This section records a search for the pressure at which the mean nearest-neighbour distance of MgAu (CsCl type) equals 2.8092 Å to within 0.0060 Å. All runs used PW91 in GPAW. The answer has to come from runs at 0, 5, 10 and 15 GPa, as I cannot run at any other setting.

At 0 GPa, the first run gives 2.8636 Å. So far the value is too high. Since pressure usually brings the atoms closer together, I moved to 10 GPa, which gives 2.7731 Å. A straight line through the two latest runs points to about 6.0 GPa. The nearest available setting is 5 GPa, where I obtained 2.8131 Å. The result meets the target of 2.8092 Å within the tolerance, so the search ends after three runs.

The table below records every run, in the order in which I performed them.

```json
[
  {"pressure (GPa)": 0, "mean nearest-neighbour distance (Å)": 2.8636},
  {"pressure (GPa)": 10, "mean nearest-neighbour distance (Å)": 2.7731},
  {"pressure (GPa)": 5, "mean nearest-neighbour distance (Å)": 2.8131}
]
```